The pressure is sought at which the mean nearest-neighbour distance of LaScO3 (I4/mcm) comes to 2.1298 Å, within 0.0020 Å. The mean nearest-neighbour distance is calculated with SevenNet-0+D3(BJ) in SevenNet. Restriction: the setting is limited to 0, 2.5, 5, 7.5 and 10 GPa.

First run, at 0 GPa: 2.1490 Å. The value so far is too high. Since pressure usually brings the atoms closer together, the next setting is 5 GPa, on the side this indicates. It gives 2.1305 Å. The target is 2.1298 Å, and this result is within the tolerance. Total: two runs.